This search looks for the pressure that gives CaLi2SiO4 (I-42m) a change in volume per atom of -7.4 %, within 0.3 %. Each run is a calculation with PBEsol in VASP 6.6.1. Runs were possible at a fixed set of values, namely 2.5, 5, 7.5 and 10 GPa.

The first run, at 10 GPa, gives -8.2 %. Starting at one end of the range gave a value below the target. The search can now only go in one direction. It continues with 7.5 GPa. The result there is -6.5 %. The two neighbouring settings 7.5 GPa and 10 GPa enclose the target of -7.4 %. Yet neither result lands within the tolerance. There is no setting in between to try. The best available is 10 GPa, at -8.2 %. A linear estimate places the target near 8.8 GPa.